### Searching crystals of three elements for a target maximum zone-centre phonon frequency without LO shift

In this example we had 13 crystals of three elements and wanted to find one with a maximum zone-centre phonon frequency without LO shift of 141 cm⁻¹, within 20 cm⁻¹. We calculated the maximum zone-centre phonon frequency without LO shift with PBE in VASP 6.6.1, one candidate at a time.

For each candidate, the volume per atom was available from earlier calculations, and we gathered these values into the table below.

```
candidate                  volume per atom (Å³)
GaInSb2 (Pmc2_1)                         33.164
B3PN2 (Imm2)                              7.775
AgGaS2 (I-42d)                           22.102
KInSn (half-Heusler)                     34.926
Cs2SnI6 (Fm-3m)                          48.567
LuNbO4 (P2_1)                            11.788
Cd2HgS3 (P3m1)                           26.396
AlIn4As5 (R3m)                           28.340
NbSiAs (P4/nmm)                          16.325
LiMgAl (half-Heusler)                    20.792
NaYbSe2 (R-3m)                           25.193
LaAlO3 (cubic perovskite)                11.067
LiInF4 (R-3m)                            12.160
```

We used a trend seen in earlier results for crystals of three elements: those with a larger volume per atom mostly had a lower maximum zone-centre phonon frequency without LO shift. This guided which candidate we picked. Our first calculation was for LiInF4, which gave 472 cm⁻¹. The last value was too high, so we looked for a larger volume per atom. With 28.340 Å³, AlIn4As5 fit, and it gave 340 cm⁻¹. Since the value was too high, the next candidate needed a larger volume per atom. We took KInSn (34.926 Å³), which gave 154 cm⁻¹. This crystal met the target of 141 cm⁻¹ within the tolerance, so we stopped.